Aim of this series: the pressure giving ScP (rock salt) a lattice parameter a of 5.1961 Å within 0.0100 Å, found from runs with PBE in VASP 6.6.1. We could run the calculations at 0, 4, 8, 12 and 16 GPa, and at no other settings.

Started at 0 GPa. Result: 5.3153 Å. Result too high. Because pressure usually shortens the lattice parameters, the search moved to 4 GPa, which returned 5.2482 Å. A straight line through the last two runs reached the target at about 7.1 GPa. The nearest available setting was 8 GPa, which gave 5.1900 Å. The result lay within the tolerance, so the search stopped there.

Runs, in the order made:

```
pressure (GPa)   a (Å)
0               5.3153
4               5.2482
8               5.1900
```